This section finds the share of Ca replaced by Ba at which CaBiS2F (single layer) has a mean nearest-neighbour distance of 2.54 Å, within 0.01 Å. The runs use r2SCAN in the unnamed code. Values can be obtained at 0, 25, 50, 75 and 100 %, but not in between.

A first run is made at 50 %. The result is 2.52 Å.

This lies below the target. To find the direction, a second run is made at 100 %. The result is 2.62 Å.

The runs at 50 % and 100 % lie on either side of the target. The next one is at 75 %, between them. The result is 2.54 Å.

That is within the tolerance, so no further run is needed.